Using UPET with PET-MAD-S 1.6, we go through 12 crystals that contain lutetium, one at a time, to find a mean nearest-neighbour distance of 2.0063 Å within 0.0500 Å.

The table below gives the known mean atomic mass of each candidate.

| candidate | structure | mean atomic mass (u) |
|---|---|---|
| LuPtSn | P-62m | 162.9 |
| LuAuSeS | I4_1md | 120.7 |
| LuIn2Si | P4/mmm | 108.2 |
| LuNb4AgO12 | P-1 | 47.0 |
| LuSbN2F2 | P-4m2 | 60.5 |
| LuAl8Cu4 | I4/mmm | 49.6 |
| LuGa2InO6 | R3 | 52.5 |
| Lu3ScAg4 | Im-3m | 125.2 |
| LuV4AgO12 | P-1 | 37.7 |
| LuAg | CsCl type | 141.4 |
| LuPd3 | Cu3Au type | 123.6 |
| LuWAs3 | R-3c | 116.7 |

In earlier results for crystals that contain lutetium, mean atomic mass and mean nearest-neighbour distance mostly rise together: a higher mean atomic mass tends to mean a larger mean nearest-neighbour distance. The search begins with LuNb4AgO12, which gives 1.8756 Å. Since the result is below the target, we pick a crystal with a higher mean atomic mass, namely LuSbN2F2 (60.5 u). It gives 2.0964 Å. Linear estimate from the last two results: a mean atomic mass of about 55.0 u. The nearest remaining candidate is LuGa2InO6, with 52.5 u, and it gives 1.9899 Å. That lies close enough to 2.0063 Å, so this is the crystal the search was meant to find.